At which strain along [0001] under uniaxial stress does the volume per atom of SiC (P6_3mc) come to 10.05 Å³, within 0.02 Å³? This is determined here with LDA calculations carried out in GPAW 26.7.0. It should be kept in mind that the runs are restricted to the settings -1.5, 0, +1.5 and +3 %.

The initial run is made at 0 % and gives 10.18 Å³.

Stretching a crystal usually gives it more volume, as is known from physics. With the current value too high, this fixes the side on which the next setting lies, and -1.5 % was therefore run. Its result was 10.06 Å³.

The value now agrees with the target of 10.05 Å³ within the tolerance, and the search is complete after two runs.